At which pressure does the lattice parameter a of AlB7P8 (P-6m2) reach 6.52 Å, to within 0.01 Å? Calculations with PBE+D3(BJ) in VASP are used to find out. Calculations can be run only at the following settings: 0, 1.5, 3, 4.5 and 6 GPa.

A first calculation at 0 GPa yields 6.59 Å. The current value is too high. It is known that pressure usually shortens the lattice parameters, so the appropriate next step is 3 GPa, for which the value is 6.55 Å. We are closer but not yet there. A run further on, at 6 GPa, yields 6.52 Å. This is within the tolerance of the target, and the search is complete.